**Determination of the biaxial strain in the (0001) plane at which Al2SbP (P3m1) attains a specified mean nearest-neighbour distance**

A value of the biaxial strain in the (0001) plane is sought for which Al2SbP (P3m1) has a mean nearest-neighbour distance of 2.426 Å, within 0.002 Å. The mean nearest-neighbour distance is calculated with PBEsol using VASP 6.6.1. Calculations are available only at the settings -4.5, -3, -1.5 and 0 %.

A first calculation is made at 0 %, with the result 2.452 Å. The current value being too high, the next setting is taken on the side indicated by the fact that stretching a crystal usually moves its atoms apart. At -1.5 %, 2.439 Å is found. A straight line through the last two runs reaches the target at about -3.0 %. The nearest available setting, -3 %, gives 2.426 Å. With 2.426 Å at -3 %, the result lies within the tolerance, and the search ends after three runs.